### The lattice parameter c of ReB2 (P6_3/mmc) as a function of pressure, and where it meets the target

The aim here is a lattice parameter c of 7.3925 Å for ReB2 (P6_3/mmc), accurate to 0.0020 Å, and the setting to vary is the pressure. All runs use LDA in GPAW 26.7.0. The calculations are limited to a fixed set of settings, namely 0, 2, 4 and 8 GPa, and no values in between are available.

At 0 GPa, the starting point, the result is 7.4010 Å. The value so far is too high. Since pressure usually shortens the lattice parameters, the next setting should lie on the side this indicates, and so we take 2 GPa, which gives 7.3916 Å. This is within the tolerance, and the search is complete after two runs. Between the runs, by interpolation, precisely 7.3925 Å corresponds to about 1.81 GPa.